### Determination of the pressure at which TaB2 (P6/mmm) attains a specified lattice parameter c

The pressure at which the lattice parameter c of TaB2 (P6/mmm) reaches 3.278 Å, within 0.003 Å, is sought. It is determined by calculations with PET-OMAD-S in UPET 0.3.1. Calculations are available only at the settings 0, 2, 4 and 8 GPa.

A first calculation is made at 4 GPa, with the result 3.259 Å. So far the value is too low. It is known that pressure usually shortens the lattice parameters, and the search is therefore moved to 0 GPa, where 3.283 Å results.

The results at 0 GPa and 4 GPa bracket the target. The next run, at 2 GPa, yields 3.270 Å. No available setting gives a result within the tolerance. The target of 3.278 Å lies between the results for 0 GPa and 2 GPa, which are neighbouring settings, but neither result is close enough. The closest is obtained at 0 GPa, with 3.283 Å. A straight line between the two results reaches the target at about 0.8 GPa.